How biaxial strain in the (0001) plane controls the mean nearest-neighbour distance of NiPd (R-3m)

Goal of this search: a mean nearest-neighbour distance of 2.6435 Å for NiPd (R-3m), with a tolerance of 0.0006 Å. The setting varied is biaxial strain in the (0001) plane. Calculations use MEAM in LAMMPS. For this search, the available settings are -0.75, 0, +0.75 and +1.5 %. Values in between cannot be calculated.

We start at 0 %. The result is 2.6394 Å. Too low, then. With one run, the direction is not yet clear. We try +1.5 % next and get 2.6315 Å.

A straight line through the last two runs reaches the target near -0.78 %. The closest available setting is -0.75 %. It gives 2.6432 Å. This is within the tolerance. The search ends.